# Finding a prescribed effective hole mass within crystals of space group C2

Among 13 crystals of space group C2, we seek one with an effective hole mass of 2.1 mₑ (within 0.1 mₑ). Candidates are calculated singly, with PBEsol in CP2K 2026.2, until one meets this.

Each candidate's minimum direct gap, known from earlier work of this kind, is given in the table that follows.

```
candidate	minimum direct gap (eV)
SnC2O6	3.4
Si3SnO8	3.5
ScB3O6	4.5
Al4N3F3	3.1
SiGeSe2S2	1.5
ZnAg2SiSe2S2	0.7
Al2Ag2SeS3	1.5
Na2TaNbO6	3.9
ZnAu2SiSe2S2	0.7
ZnCu2SiSe2S2	0.6
Al2Au2SeS3	1.6
GaAlN2	2.2
InB3O6	3.5
```

Among crystals of space group C2, a larger minimum direct gap has mostly gone together with a larger effective hole mass in earlier results, and this is used to choose among the candidates. For the first candidate, Al2Ag2SeS3, the effective hole mass comes out at 0.6 mₑ. Since the value falls short of the target, the next candidate should have a larger minimum direct gap. This is Si3SnO8, at 3.5 eV, which yields 3.4 mₑ. The last two results, taken on a straight line, point to a minimum direct gap of about 2.6 eV. We therefore take GaAlN2, whose minimum direct gap of 2.2 eV is nearest, and obtain 0.5 mₑ. From the last two results, a straight line suggests a minimum direct gap of about 2.9 eV. The remaining candidate closest to this is Al4N3F3 (3.1 eV), giving 1.8 mₑ. Assuming a straight line through the last two results gives an estimated minimum direct gap of 3.3 eV. Of the candidates still open, SnC2O6, with 3.4 eV, is closest. It gives 2.0 mₑ. This crystal is therefore the one we were looking for, and no further candidates need checking.